For Zn2SiGeN4 (Pc), which biaxial strain in the (001) plane gives a minimum direct gap of 4.022 eV, within 0.020 eV? I find out by running HSE06@PBE calculations in GPAW. Before these calculations, I relaxed the crystal structures with a different method, PBEsol. Keep in mind that the calculations cover just 0, +0.75, +1.5 and +2.25 %. Values in between were not computed.

I begin with 0 %, which yields 4.249 eV. Too high on the first run, at a setting that cannot be pushed further: so the remaining candidates all lie on one side. The next run uses +0.75 % and gives 4.161 eV. Drawing a straight line through the last two results, I expect the target near +1.93 %. I run the closest available setting, +2.25 %, and get 3.888 eV. According to a linear estimate from the last two runs, about +1.51 % should hit the target. The nearest available choice is +1.5 %. It yields 4.026 eV. That is close enough to 4.022 eV, and the search ends.